### Finding the biaxial strain in the (001) plane that gives Al2GaIn3Sb6 (P-4m2) the wanted maximum zone-centre phonon frequency without LO shift

This entry tracks the search for the biaxial strain in the (001) plane that brings the maximum zone-centre phonon frequency without LO shift of Al2GaIn3Sb6 (P-4m2) to 279.0 cm⁻¹, within 0.9 cm⁻¹, using MACE-MPA-0 calculations in MACE 0.3.16. The available runs cover -2, -1, 0, +1 and +2 %, and nothing in between or beyond.

The first run, at 0 %, gives 283.0 cm⁻¹. This is too high. A single run can't tell us which way to move, so the next run is at +1 %, giving 278.6 cm⁻¹. This lands within the tolerance around the target of 279.0 cm⁻¹, so no further runs are needed.